### Band gap across crystals that contain gallium: finding a suitable candidate

This search covers 11 crystals that contain gallium. The goal is a band gap of 1.56 eV within 0.07 eV, and candidates are calculated one after another using WC in SIESTA 5.4.2. The structures used here were first relaxed with PBE. The tabulated values were then calculated on those fixed structures. The mean atomic mass is already known for every candidate and is listed below.

| candidate | structure | mean atomic mass (u) |
|---|---|---|
| Li4Mg2GaAu | R3m | 43 |
| Al2GaPN2 | P2_1 | 30 |
| Sc2GaN3 | Immm | 34 |
| Ga3PN2 | Cmc2_1 | 45 |
| Al2Ga2InAs5 | Cm | 68 |
| Ga2In2Te3Se | Fmm2 | 104 |
| Ga2O3 | C2/m | 37 |
| Al6GaAs6P | Imm2 | 51 |
| AlGa2P3 | P3m1 | 43 |
| ScGaCu2O4 | P-3m1 | 38 |
| Ga2InAs3 | P3m1 | 80 |

Earlier results for crystals that contain gallium show that those with a higher mean atomic mass mostly have a smaller band gap. We use this to guide the choice of the next candidate.

Starting with Al6GaAs6P, we obtain 1.35 eV.

That is below the target, so the next candidate should have a lower mean atomic mass: Ga3PN2, whose mean atomic mass is 45 u. It gives 1.59 eV.

That result is within the tolerance, so this crystal is the one sought.